For NaLiMg2F6 (Amm2), I searched for the pressure that sets its band gap to 8.388 eV, within 0.040 eV, using MS2 in GPAW 26.7.0. The structures themselves come from an earlier relaxation with r2SCAN. Only the following settings could be computed: 0, 2.5, 5 and 10 GPa.

At 2.5 GPa, the result is 7.845 eV. Since the value is too low and one run cannot show the direction, I added a run at 10 GPa. It gives 8.368 eV. That is close enough to the target of 8.388 eV, so the search ends after two runs.